The aim is to find, among 14 crystals that contain oxygen, one whose density is 5.35 g/cm³ to within 0.10 g/cm³. Each candidate is calculated in turn with PET-OMat-S, using UPET. The table below lists the mean atomic mass of each candidate, which is already known.

```
candidate          structure  mean atomic mass (u)
YMg2VO6                   Cc                 28.45
NaLuO2                  R-3m                 57.49
Ba2TiSnO6               Amm2                 53.72
Ba3CaP2O              P4/mmm                 75.72
BaSrTi2O6               P4mm                 41.67
ZnSnO2                 P-4m2                 54.02
CsMo2BiO8              P-3m1                 55.15
SrFeO3      cubic perovskite                 38.29
MgO2                    R-3m                 18.77
Sr2ScVO6              P4/mmm                 36.71
MgVPO6                    Cm                 22.47
VCr2AlO6                  R3                 27.79
SrCaZrTiO6             F-43m                 36.28
ScBiO3                   R3m                 60.39
```

For crystals that contain oxygen, earlier calculations suggest that the mean atomic mass and the density tend to rise together: a higher mean atomic mass mostly means a higher density. That guides which candidate to try.

1. First up is ZnSnO2, with a density of 5.64 g/cm³.
2. The result is too high, so the next mean atomic mass should be lower. Ba2TiSnO6 has 53.72 u. It gives 6.28 g/cm³.
3. The result for Ba2TiSnO6 moved away from the target, against the rule of thumb, so the mean atomic mass is clearly not all that counts. We carry on with the search. Being too high, this points towards a lower mean atomic mass. The candidate BaSrTi2O6, with a mean atomic mass of 41.67 u, gives 5.35 g/cm³.

That fits the target of 5.35 g/cm³, so this crystal is the answer.